Which of 13 films that contain iron has a maximum atomic spin moment of 2.78 μB, to within 0.05 μB? To answer this, candidates are calculated one after another with LDA, using VASP 6.6.1. Structural relaxation had been carried out in advance with PBEsol, and the resulting geometries were used as given. The density of states near the Fermi level of each candidate is known from earlier calculations and is listed below.

| candidate | crystal structure | film | DOS within 0.2 eV of the Fermi level (states/eV per atom) |
|---|---|---|---|
| AlGa2Fe4(001) | – | 10 Å, Ga at the surface | 0.79 |
| MnFeNi2(100) | I-4m2 | 3.5 Å | 1.38 |
| FePd(10-10) | NiAs type | 9.3 Å | 0.87 |
| Fe2CoNi(110) | P4/mmm | 6.1 Å | 1.05 |
| Fe2PdPt(110) | Pmmm | 8.7 Å | 1.00 |
| Fe2Pd7(311) | – | 10 Å, Fe at the surface | 1.21 |
| Al3Fe4(001) | – | 10 Å, Al at the surface | 0.84 |
| Fe3Sn(0001) | P6_3/mmc | 8.5 Å | 0.76 |
| Fe3Pt(111) | Cu3Au type | 8.5 Å | 1.35 |
| RbFeS2(001) | C2/c | 4.8 Å | 0.89 |
| FeRh(110) | CsCl type | 6.3 Å | 1.14 |
| FeNi3(100) | I4/mmm | 7.0 Å | 1.21 |
| FeNi2(110) | I4/mmm | 8.7 Å | 1.11 |

For films that contain iron, a higher density of states near the Fermi level has mostly been accompanied by a larger maximum atomic spin moment in earlier results. This relation is used to direct the search.

The first candidate is AlGa2Fe4(001), whose maximum atomic spin moment comes out as 1.98 μB.

The last result is too low, so a crystal with a higher density of states near the Fermi level was taken next: FeNi2(110), with a density of states near the Fermi level of 1.11 states/eV per atom. It gave 2.88 μB.

A linear estimate from the last two results suggests a density of states near the Fermi level of roughly 1.07 states/eV per atom. The closest remaining candidate is Fe2CoNi(110), with 1.05 states/eV per atom, whose calculation yielded 2.78 μB.

This crystal is therefore the one sought, and the search is concluded after three runs.